**Progress on finding the biaxial strain in the (100) plane that gives CdCu2SiTe4 (I-42m) the wanted density**

Our aim was to locate the biaxial strain in the (100) plane at which CdCu2SiTe4 (I-42m) has a density of 6.01 g/cm³, allowing a deviation of 0.01 g/cm³, and we did this through a series of r2SCAN calculations in VASP 6.6.1. The calculations could only be carried out at -4.5, -3, -1.5 and 0 %, so the answer has to be read from these settings.

Our starting point was 0 %, where the calculation gave 5.76 g/cm³.
The value obtained so far was too low, and since stretching a crystal usually lowers its density, the search moved to -1.5 %, which gave 5.84 g/cm³.
A linear estimate from the latest two points places the target at roughly -4.7 %, and the run at the nearest setting, -4.5 %, returned 6.00 g/cm³.
The result matches the target of 6.01 g/cm³ within the tolerance, and with three runs made the search was finished.